The thickness of a film with (11-20) faces at which the surface energy of ZnSiN2 (P3m1) equals 0.94 J/m² within 0.02 J/m² is sought. Calculations are carried out with PBE in VASP. Runs are restricted to the settings 4.6, 7.7, 10.7 and 13.8 Å.

The initial setting is 13.8 Å, for which the calculation gives 0.82 J/m².

Because the first run was placed at the end of the available range and its value was too low, the search is restricted to the settings on one side. The next run uses 10.7 Å, and 0.85 J/m² is obtained.

The last step went in the right direction but not far enough, so the next run is made further on, at 7.7 Å. It gives 0.94 J/m².

This result is accepted as within the tolerance, and the search is concluded.